Which biaxial strain in the (0001) plane gives Ga2SiTe (P3m1) a mean nearest-neighbour distance of 2.490 Å? We accept results within 0.002 Å. The calculations use SIESTA with LDA. The available settings are -1, 0, +1 and +2 %. Runs at any other setting are not possible.

We begin with -1 % and obtain 2.458 Å. From physics we know that stretching a crystal usually moves its atoms apart. The current value is too low, so we move to +1 %. The result is 2.480 Å. By a straight line through the last two runs, the target lies near +1.9 %. The nearest setting is +2 %. It yields 2.490 Å. That is within the tolerance, so the search stops here.